For TaInO4 (Cmmm), the aim is a mean nearest-neighbour distance of 2.0204 Å within 0.0010 Å. The biaxial strain in the (100) plane is varied, and each setting is calculated with PBE in CP2K. Only the settings -2, -1, 0, +1 and +2 % were available for the runs.

The initial setting is -1 %, and it gives 2.0061 Å. With the value too low, the choice of the next setting follows from the fact that stretching a crystal usually moves its atoms apart. Accordingly, +1 % is tried next, and it yields 2.0159 Å. A straight line through the last two runs reaches the target at about +1.9 %. The nearest available setting is +2 %, which gives 2.0204 Å. The result is close enough to the target of 2.0204 Å, and the search stops after three runs.